Searching films with (11-20) faces that contain selenium for a chosen electron affinity

We search among 12 films with (11-20) faces that contain selenium for one with an electron affinity of 3.093 eV. A difference of 0.030 eV is allowed. Each candidate is calculated in turn with HSE06 in VASP 6.6.1. We did not relax the structures again. They had been relaxed with r2SCAN before. The table shows the band gap for each candidate. These values come from earlier calculations.

| candidate | crystal structure | film | band gap (eV) |
|---|---|---|---|
| ZnHgTeSe(11-20) | P3m1 | 8.5 Å | 1.917 |
| Mg2TeSe(11-20) | – | 8 Å, Te at the surface | 3.559 |
| MgSe(11-20) | – | 8 Å, Se at the surface | 3.859 |
| Sn3Te2Se(11-20) | P-3m1 | 4.4 Å | 1.511 |
| BeCdHgSe3(11-20) | P3m1 | 6.1 Å | 2.323 |
| CdPbTeSe(11-20) | R3m | 8.5 Å | 1.669 |
| Be4CdSe2S3(11-20) | R3m | 5.4 Å | 3.401 |
| Zn2BeSe2S(11-20) | P3m1 | 7.6 Å | 3.587 |
| HgSe(11-20) | wurtzite | 8.9 Å | 1.544 |
| InAgSe2(11-20) | R-3m | 3.9 Å | 3.301 |
| ZnHgSeS(11-20) | R3m | 4.0 Å | 2.750 |
| Cd2HgTe2Se(11-20) | P3m1 | 4.5 Å | 2.360 |

The band gap helps us here. In earlier results for films with (11-20) faces that contain selenium, crystals with a larger band gap mostly had a smaller electron affinity. Our first choice is HgSe(11-20). The calculated electron affinity is 4.410 eV. This is too high. So we pick a crystal with a larger band gap: Zn2BeSe2S(11-20), with 3.587 eV. It gives 2.917 eV. A linear estimate through the two most recent results gives a band gap of about 3.346 eV. Of the candidates still available, InAgSe2(11-20) lies nearest at 3.301 eV, and its result is 3.284 eV. Linear estimate puts the band gap at about 3.450 eV, so Be4CdSe2S3(11-20) (3.401 eV) is next. It gives 3.409 eV. The rule of thumb did not work for Be4CdSe2S3(11-20). Its result lies further from the target. The band gap is only part of the story. We go on. As the result exceeds the target, the next candidate should have a larger band gap. Mg2TeSe(11-20), with 3.559 eV, yields 3.072 eV. So this is the crystal we were looking for.